Which of 10 crystals that contain niobium reaches a formation energy of -2.6223 eV/atom, within 0.0900 eV/atom? To answer this, I computed the formation energy of one candidate at a time with PBE in GPAW. For all candidates the mean atomic mass is available beforehand. I list it in the following table.

| candidate | structure | mean atomic mass (u) |
|---|---|---|
| Ta2NbN3 | P-62c | 82.80 |
| Li2NbVS6 | R3 | 35.01 |
| Ba2NbBiO6 | Fm-3m | 67.25 |
| HfNbFe4 | F-43m | 82.46 |
| Nb2WCN2 | P3m1 | 68.28 |
| Mg2NbO4 | Imma | 29.36 |
| NbP | I4_1md | 61.94 |
| NbRuC | P-62m | 68.66 |
| Ta3NbCo8 | R3m | 92.27 |
| Cs2TaNbO6 | Pmm2 | 63.57 |

I chose candidates using a trend seen in earlier results for crystals that contain niobium: those with a higher mean atomic mass mostly also have a higher formation energy.

The first candidate was Li2NbVS6, for which I obtained a formation energy of -0.8502 eV/atom.

The result lies above the target, which calls for a lower mean atomic mass. I took Mg2NbO4, at 29.36 u, and its calculation gave -2.6262 eV/atom.

This crystal is therefore the one I was looking for.